At what pressure is the lattice parameter a of Si2C (P3m1) equal to 3.0869 Å, within 0.0020 Å? We answer with MACE-MPA-0 runs in MACE. We may compute the crystal at 0, 2, 4 and 6 GPa and at no other setting.

We begin at 0 GPa and obtain 3.1180 Å.

So far the result is too high, and pressure usually shortens the lattice parameters. This points to 2 GPa, which gives 3.1014 Å.

By a straight line through the last two runs, the target lies at about 3.7 GPa. Running 4 GPa, the closest available, yields 3.0860 Å.

This matches 3.0869 Å within the tolerance, which ends the search.